# Screening crystals that contain silicon for a target volume per atom

We have 13 crystals that contain silicon and want the one whose volume per atom is 9.996 Å³, give or take 0.700 Å³. Each candidate is calculated separately with PW91 in SIESTA. The table below gives the known mean atomic mass of each candidate.

```
candidate,structure,mean atomic mass (u)
CoNi2AuSi4,Pm,61
CdSiSbN,P3m1,69
TiTaSi4,F222,57
SiSn,P3m1,73
SiGeSn2,Pmm2,85
Hf2SiGe,Pmmm,114
SiC,rock salt,20
TiCoSi2Ge2,R3m,51
TiSiO4,I-4m2,23
SiSn,Imm2,73
Ni2SiGe,Pmn2_1,55
Li9Si4,P6_3/mmc,13
PdSi,NiAs type,67
```

Earlier results for crystals that contain silicon show that those with a higher mean atomic mass mostly have a larger volume per atom. That is a useful guide when choosing the next candidate.

First up is TiCoSi2Ge2, with a volume per atom of 15.937 Å³. That is too high, so the next candidate should have a lower mean atomic mass: SiC, with 20 u. It gives 8.498 Å³. A straight line through the last two results puts the target at a mean atomic mass of about 26 u. Of the remaining candidates, TiSiO4 comes nearest (23 u), and it gives 10.359 Å³. So this crystal is the one, found after three runs.